**Finding the strain along [010] under uniaxial stress that gives Ni5Pt (P2/m) a chosen volume per atom**

For Ni5Pt (P2/m), the question is which strain along [010] under uniaxial stress gives a volume per atom of 11.876 Å³ within 0.004 Å³. It is answered with PBE calculations, run in VASP 6.6.1. Calculations can be run only at the settings 0, +0.75, +1.5 and +2.25 %, so the answer has to be taken from among these values.

A first run is made at 0 %. It gives 11.845 Å³.
It is known that stretching a crystal usually gives it more volume. As the value obtained so far is too low, the search moves to +0.75 %, and the result there is 11.876 Å³.
This meets the target of 11.876 Å³ within the tolerance, and no further runs are needed.